# Screening of crystals that contain arsenic by formation energy

The question addressed was which of 13 crystals that contain arsenic would have a formation energy of -0.252 eV/atom with a tolerance of 0.008 eV/atom. Calculations with PET-OMAD-S in UPET were performed on one candidate at a time. The table below gives the known mean atomic mass of each candidate.

| candidate | mean atomic mass (u) |
|---|---|
| Al4GaInAs2P4 (C2) | 47 |
| AlGa2Sb2As (Cm) | 81 |
| Al6SbAs4P (Cm) | 51 |
| Ga2SbAs (P-4m2) | 84 |
| Al4Ga2As5N (P3m1) | 53 |
| Al4Sb2AsP (R3m) | 57 |
| Al3Ga5As5P3 (P3m1) | 56 |
| B4AsPN2 (P-42m) | 22 |
| In4As3P (I-42m) | 89 |
| PtAsN (P2_13) | 95 |
| Al2Ga3InAs6 (P3m1) | 69 |
| Ga3As2N (Cm) | 62 |
| AlIn4AsP4 (R3m) | 69 |

The choice of candidates was guided by earlier results for crystals that contain arsenic, in which the formation energy was mostly higher where the mean atomic mass was higher.

1. The first candidate was Al4Ga2As5N, whose formation energy came out as -0.302 eV/atom.
2. Being too low, the result led to the choice of Ga3As2N, a crystal with a higher mean atomic mass of 62 u, which yielded -0.195 eV/atom.
3. By a linear estimate from the two latest results, the target corresponds to a mean atomic mass of about 57 u. The closest remaining candidate, Al4Sb2AsP at 57 u, yielded -0.254 eV/atom.

The value agreed with the target of -0.252 eV/atom, so this crystal was taken as the one sought.